The aim was to find the biaxial strain in the (0001) plane at which MgHgS2 (R3m) attained a mean nearest-neighbour distance of 2.485 Å within 0.002 Å. Calculations were performed with PBEsol in VASP. Only the settings -3, -1.5, 0, +1.5 and +3 % were available for the calculations.

A first calculation was performed at +3 % and yielded 2.495 Å. The value obtained so far was too high. Since stretching a crystal usually moves its atoms apart, the search moved to +1.5 %, which gave 2.485 Å. With this value within the tolerance, the search ended.